The question is at which biaxial strain in the (0001) plane the volume per atom of CdSe (wurtzite) reaches 28.47 Å³, within 0.03 Å³. Calculations with PBEsol in VASP answer it. Calculations are available only at -0.75, 0, +0.75 and +1.5 %.

Starting at -0.75 %, the result is 28.02 Å³. Since stretching a crystal usually gives it more volume and the present value is too low, +0.75 % is the natural next setting. It yields 28.48 Å³. This lies within the tolerance, and the search ends after two runs.